**Which of the phosphorus-doped crystals has the wanted maximum gap near the Fermi level?**

We have 10 phosphorus-doped crystals and want one with a maximum gap near the Fermi level of 0.61 eV, within 0.02 eV. The maximum gap near the Fermi level is calculated for one candidate at a time, with PBE+D3(BJ) using VASP 6.6.1.

We begin with what is already known. Earlier calculations provide the change in volume per atom for every candidate, and these values are collected here.

| candidate | crystal structure | defect | change in volume (%) |
|---|---|---|---|
| ZrSnO4 | P-3m1 | P-doped, cell of 24 atoms | 7.081 |
| Al2SeS | P-6m2 | P-doped, cell of 32 atoms | -0.702 |
| HfSeS | P3m1 | P-doped, +1.5% biaxial strain in the (0001) plane, cell of 27 atoms | -1.587 |
| HfS2 | CdI2 type | P-doped, −1% biaxial strain in the (0001) plane, cell of 27 atoms | -1.710 |
| MoS2 | P6_3/mmc | P-doped, +0.75% biaxial strain in the (0001) plane, cell of 24 atoms | -1.757 |
| W3MoSe4S4 | P-6m2 | P-doped, cell of 36 atoms | -0.967 |
| Al4SeS3 | P3m1 | P-doped, cell of 32 atoms | -0.375 |
| W4SeS7 | Cm | P-doped, cell of 24 atoms | -0.794 |
| Hf2SeS3 | P3m1 | P-doped, cell of 24 atoms | -1.611 |
| Sn4Se5S3 | Cm | P-doped, cell of 24 atoms | -2.915 |

In earlier results for phosphorus-doped crystals, the change in volume per atom and the maximum gap near the Fermi level have mostly risen together, so that a larger change in volume per atom usually means a larger maximum gap near the Fermi level. We follow this pattern when choosing the next candidate.

Our first choice is P-doped Sn4Se5S3, and its maximum gap near the Fermi level turns out to be 0.27 eV. Below the target: a larger change in volume per atom is needed, and P-doped Al4SeS3, at -0.375 %, gives 0.60 eV. This matches the target within the tolerance, so this crystal is the one we were looking for.